## Identification of a crystal of prescribed density among crystals of three elements

Among 10 crystals of three elements, the one with a density of 8.969 g/cm³, within 0.200 g/cm³, was sought. The density was calculated for one candidate at a time with EAM in LAMMPS 22 Jul 2025.

The following table gives the known mean atomic mass of every candidate.

```
candidate,mean atomic mass (u)
Fe9CoPt2 (C2/m),79.3
Co4NiCu5 (Cm),61.2
TiAlNi6 (P4/mmm),53.4
CoNi2Pd (I4/mmm),70.7
AlCoAg2 (R-3m),75.4
Co3Ni3Cu2 (Pmm2),60.0
Ti2Al5Ag (P2),42.3
Co3Ni2Pd5 (Cmmm),82.6
Co3Cu3Pt2 (P4mm),94.7
FeCoNi (Amm2),57.8
```

Among crystals of three elements, a higher mean atomic mass has been found in earlier results to go mostly with a higher density, and the choice of candidates was guided accordingly.

1. First, CoNi2Pd was calculated, yielding a density of 9.703 g/cm³.
2. A crystal with a lower mean atomic mass was needed after this high value, and Co4NiCu5, at 61.2 u, was calculated, giving 8.843 g/cm³.

This crystal is thus the one that was looked for, and no further candidates were calculated.